Finding a target minimum direct gap among crystals of space group Fm-3m

Among 13 crystals of space group Fm-3m, we look for a minimum direct gap of 2.0 eV, within 0.1 eV. Calculations with mBJ in VASP 6.6.1 test the candidates one after another. Each crystal structure was first relaxed with r2SCAN, then used in these calculations.

For every candidate, the mean atomic mass is known in advance:

```
candidate,mean atomic mass (u)
KTi2BiO6,43.98
Tl2SnI6,143.21
ZrHfPb2O6,78.01
K2NiF6,27.88
LiRePb2O6,70.35
CsTlCl3,88.73
K2AuSbCl6,60.96
BaCaZr2O6,45.59
Ba2TiSnO6,53.72
Sr2HfPbO6,65.69
Ba2LiReO6,56.38
ZrSnPb2O6,72.03
Ba2ScNbO6,50.85
```

For crystals of space group Fm-3m, earlier results help. When the mean atomic mass is higher, the minimum direct gap is mostly smaller. The choice follows this trend.

The search begins with ZrSnPb2O6. It gives 3.7 eV. That is too high. So a crystal with a higher mean atomic mass comes next: CsTlCl3, whose mean atomic mass is 88.73 u. It gives 1.9 eV. That is close enough to 2.0 eV. The search ends after two runs.